For Cu8SbAs3 (Amm2), we need the biaxial strain in the (010) plane at which its volume per atom comes to 14.687 Å³ within 0.010 Å³. We find it with r2SCAN runs in VASP 6.6.1. Any run has to use one of -1, -0.5, 0, +0.5 and +1 %.

The first run, at 0 %, gives 14.553 Å³. Next comes +1 %, chosen because stretching a crystal usually gives it more volume and the value so far is too low. This run gives 14.685 Å³. The target of 14.687 Å³ is thus met within the tolerance after two runs.